We seek the biaxial strain in the (0001) plane at which WMoS4 (P-6m2) attains a band gap of 0.622 eV, within 0.020 eV, using optB88-vdW calculations in SIESTA 5.4.2. The calculations start from structures that had been relaxed with rev-vdW-DF2. Calculations are, however, available only at -0.8, 0, +0.8 and +1.6 %, so the answer must be drawn from these settings alone.

We begin at 0 %, which gives 0.910 eV. As the value is above the target and the direction is not yet known, a second point is taken at +1.6 %, giving 0.631 eV. The result lies within the tolerance, so no further runs are needed.